Finding the share of Zn replaced by Cd that gives ZnS (zinc blende) a wanted volume per atom

Question: what share of Zn replaced by Cd gives ZnS (zinc blende) a volume per atom of 21.624 Å³, within 0.300 Å³? Runs at several settings with SevenNet-l3i5 in SevenNet 0.13.0 answer it. Only the following settings can be run: 0, 25, 50, 75 and 100 %.

The first run, at 75 %, gives 24.560 Å³. This is too high, and one run does not show which way to go, so a second run is made at 25 %. It gives 21.620 Å³. Since this lies within the tolerance, the setting is accepted and the search ends. An interpolation of the runs gives about 25.1 % for exactly 21.624 Å³.